### A beginner's guide to choosing among crystals that contain lead by Young's modulus

Which of 10 crystals that contain lead has a Young's modulus of 85.5 GPa, within 2.0 GPa? We calculate the Young's modulus with r2SCAN in GPAW 26.7.0, one candidate at a time. The following table collects the volume per atom of each candidate from earlier calculations.

| candidate | volume per atom (Å³) |
|---|---|
| CaPb3 (Cu3Au type) | 29.6 |
| NaPb3 (Cu3Au type) | 29.2 |
| CsPbCl3 (cubic perovskite) | 36.5 |
| Ga2CdPbAs4 (I-42m) | 26.2 |
| BaPb2 (CdI2 type) | 38.1 |
| CsPbI3 (cubic perovskite) | 51.2 |
| Pb2SeS (R-3m) | 27.9 |
| Pb3TeSeS (P3m1) | 30.1 |
| MgSnPbS3 (P3m1) | 23.0 |
| Rb2PbCl6 (Fm-3m) | 30.0 |

Earlier results for crystals that contain lead show that those with a larger volume per atom mostly have a lower Young's modulus. We can use this to guide our choice.

We start with Rb2PbCl6. The calculation gives 19.4 GPa. To bring the value up toward the target, we try MgSnPbS3, with a smaller volume per atom of 23.0 Å³. The result is 85.0 GPa. We are now close enough to the target of 85.5 GPa, and this crystal is the one we wanted.